This memo sets out a search for the pressure giving Cs2PbCl6 (Fm-3m) a minimum direct gap of 0.82 eV within 0.03 eV, using PBE calculations in Quantum ESPRESSO. Only the settings 0, 1.5, 3 and 6 GPa are available for calculation.

The first run, at 0 GPa, gives 1.34 eV. Because the first setting was at the edge of the range and its value was too high, the remaining settings all lie in one direction. 1.5 GPa follows and returns 1.14 eV. A straight line through the last two runs reaches the target at about 3.9 GPa. The nearest available setting is 3 GPa, which gives 1.00 eV. The last two runs, joined by a straight line, point to about 4.9 GPa. The run at 6 GPa, the nearest available, gives 0.82 eV. This meets the target of 0.82 eV within tolerance. The search is complete after four runs.